The task is to find, among 15 crystals that contain nickel, a crystal whose density of states near the Fermi level is 1.40 states/eV per atom within 0.04 states/eV per atom. Each candidate is calculated in turn with PBE, using VASP. Previous calculations supply the volume per atom for all candidates. They are collected in the following table.

| candidate | structure | volume per atom (Å³) |
|---|---|---|
| Al3NiPtRu | P4mm | 13.453 |
| Mn2Co3Ni3 | P-4m2 | 11.085 |
| FeNi2Pt | P3m1 | 12.655 |
| NiPtTe2 | P-3m1 | 20.438 |
| ZrNi6Mo | Pmm2 | 12.545 |
| Ni3Pd2 | I4/mmm | 12.758 |
| MnFe4Co2Ni3 | P4mm | 11.125 |
| Fe2CoNi | P4mm | 11.337 |
| Ni2PtSi4Ge | P2/m | 14.794 |
| MnFeNi2 | I-4m2 | 11.807 |
| MnNiTe2 | P-3m1 | 20.391 |
| NiPtSn2 | P-3m1 | 19.194 |
| Al2NiCu | Imm2 | 13.128 |
| FeNi5 | P-3m1 | 11.015 |
| MnInNi2 | Heusler | 13.922 |

Guide for the search: in earlier results for crystals that contain nickel, a larger volume per atom mostly came with a lower density of states near the Fermi level.

1. For the first candidate, ZrNi6Mo, the result is 0.81 states/eV per atom.
2. This is too low, so the next candidate has a smaller volume per atom: FeNi5, at 11.015 Å³. It gives 1.37 states/eV per atom.

This is the crystal sought. It was found after two runs.